The task: find the biaxial strain in the (100) plane at which Ge2Bi2Te5 (Cm) has a volume per atom of 32.630 Å³, give or take 0.060 Å³. Each trial is an HSE06 calculation run in VASP 6.6.1. Keep in mind that results can be obtained for -0.8, 0, +0.8 and +1.6 % only, so those are the settings we can check.

At 0 %, the first calculation gives 32.987 Å³.

So far the result is too high. Here it helps that stretching a crystal usually gives it more volume. Following that, we move to −0.8 %, which gives 32.589 Å³.

This is within the tolerance, so the search ends here.